Goal: find, among 10 crystals of space group Immm, a crystal whose mean nearest-neighbour distance is 2.4955 Å within 0.0400 Å. Calculations use PET-MAD-S 1.6 in UPET 0.3.1, one candidate at a time.

Already available for every candidate is the mean atomic mass, listed here.

| candidate | mean atomic mass (u) |
|---|---|
| Sc2InN3 | 41 |
| Si3GeO8 | 24 |
| MgHfB4 | 41 |
| Al2Cu | 39 |
| Cd7Se5S2 | 89 |
| Sc2AlN3 | 26 |
| WB4 | 45 |
| Sc2GaN3 | 34 |
| Ba3Al2Si2 | 75 |
| Ti4VN5 | 31 |

Among crystals of space group Immm, a higher mean atomic mass has mostly gone with a larger mean nearest-neighbour distance in earlier results, so the choice is made with that in mind. Starting with Al2Cu, the result is 2.6572 Å. The result lies above the target, so the search moves to a lower mean atomic mass. Ti4VN5, at 31 u, gives 2.0958 Å. The linear estimate from the last two results is a mean atomic mass of about 37 u. Of the crystals left, Sc2GaN3, at 34 u, is nearest, and it gives 2.1649 Å. Result of this search: none. From the three runs and the rule that steered them, the wanted crystal should have a mean atomic mass of at least 34 u and at most 39 u. Checking the untried candidates turned up none in that range. Of the results obtained, the closest was Al2Cu's, 2.6572 Å.